For Ta5NbC3 (Cm), which biaxial strain in the (100) plane gives a volume per atom of 13.143 Å³, within 0.030 Å³? Each run is a PBEsol calculation in the unnamed plane-wave code. Only the following settings are available: -3, -2, -1 and 0 %.

At 0 %, the first run gives 13.647 Å³. Because stretching a crystal usually gives it more volume and the current value is too high, the next setting to try is -2 %. This yields 13.300 Å³. By a linear estimate the target lies near -2.9 %. The nearest setting available is -3 %. Result: 13.133 Å³. The target was 13.143 Å³. This result is within the tolerance, so the search ends.

The runs described so far are listed below in order.

| strain (%) | volume per atom (Å³) |
|---|---|
| 0 | 13.647 |
| -2 | 13.300 |
| -3 | 13.133 |